Question: which thickness of a film with (11-20) faces gives ZnTe (P6_422) an electron affinity of 4.08 eV, within 0.03 eV? It is answered by runs with HISS in the unnamed code. The crystal structures were relaxed beforehand with another method, HSE06. At settings other than 5, 7.1, 9.2 and 11.4 Å, no runs are possible.

Run one is made at 7.1 Å and gives 3.87 eV. Since the value is too low and a single run gives no direction, a second run follows at 11.4 Å, with 4.09 eV. The run at 11.4 Å gives 4.09 eV and so meets the target. The search needed two runs.